## In-plane stress of Pd2TeSe (P-6m2) as a function of biaxial strain in the (0001) plane

At which biaxial strain in the (0001) plane does the in-plane stress of Pd2TeSe (P-6m2) equal 1.1 GPa, within 0.3 GPa? The question is answered by PBE calculations in CP2K. No settings other than -2, -1, +1 and +2 % are accessible to calculation.

Starting at -1 %, the calculation gives -1.3 GPa. At this stage the result was too low. It is known that more stretching needs more tensile stress. Accordingly, the search moved to +1 %, where the calculated value was 1.3 GPa. This result lies within the tolerance, and the search ended.